**Screening crystals that contain potassium for a specified elastic constant C11**

The question in this section is which of 10 crystals that contain potassium has an elastic constant C11 of 62.3 GPa, to within 5.0 GPa. The elastic constant C11 was calculated one candidate at a time with MACE-MPA-0 in MACE. The volume per atom of each candidate is already known from earlier calculations and is listed in the table below.

| candidate | volume per atom (Å³) |
|---|---|
| KLaHfO4 (P4/nmm) | 16.16 |
| KLi2PS4 (I-42m) | 21.88 |
| K2NbSbO6 (Fm-3m) | 13.11 |
| KNa2AgO2 (I4mm) | 19.21 |
| K3Sr (Cu3Au type) | 68.38 |
| KYMgN2 (P-4m2) | 21.09 |
| KNa2AuO2 (I4mm) | 18.85 |
| K2Na2Br2O (I4/mmm) | 28.70 |
| KNaAu2 (P4/mmm) | 27.00 |
| KVCu3S4 (P-43m) | 21.31 |

For crystals that contain potassium, earlier results suggest that a larger volume per atom usually goes with a lower elastic constant C11. This trend helped to decide which candidate to try next. The search started with K2Na2Br2O, giving an elastic constant C11 of 30.9 GPa. Since the result is too low, I moved to KLi2PS4, whose volume per atom is smaller at 21.88 Å³, and this gives 55.4 GPa. A linear estimate based on the last two results suggests a volume per atom of about 19.96 Å³. Of the remaining crystals, KNa2AgO2 (19.21 Å³) lies nearest to this, and its result is 62.1 GPa. Since this is within the tolerance, the search ended here with the crystal that was being looked for, having needed three runs.